Which of 10 crystals that contain aluminium has a formation energy of -1.18 eV/atom, within 0.08 eV/atom? The formation energy is calculated with SevenNet-0 in SevenNet 0.13.0, one candidate at a time. For every candidate, earlier calculations provide the volume per atom, listed below.

```
candidate,structure,volume per atom (Å³)
AlGa,Cm,17.4
SrZrAl2O6,Imm2,10.6
Zn2AlIn3O8,R-3m,12.4
YAlGaN3,P2_1,13.1
AlPO4,P-42_1m,8.2
ErMn2AlAs,I4mm,16.5
LuAl3,Cu3Au type,18.6
Al5Co4Ni,P4/m,11.7
Al5Cu3AgAu,Cm,15.5
TiAlCoRu,F-43m,13.4
```

In earlier results for crystals that contain aluminium, a higher formation energy mostly came with a larger volume per atom, so the volume per atom serves as a guide. For the first candidate, Zn2AlIn3O8, the calculated formation energy is -1.77 eV/atom. The result is below the target. Moving to a larger volume per atom, we try TiAlCoRu (13.4 Å³), which gives -0.75 eV/atom. Joining the last two results with a straight line suggests a volume per atom near 13.0 Å³. Among those left, YAlGaN3 is nearest with 13.1 Å³. It comes out at -1.14 eV/atom. That matches -1.18 eV/atom closely enough, so this crystal is the one.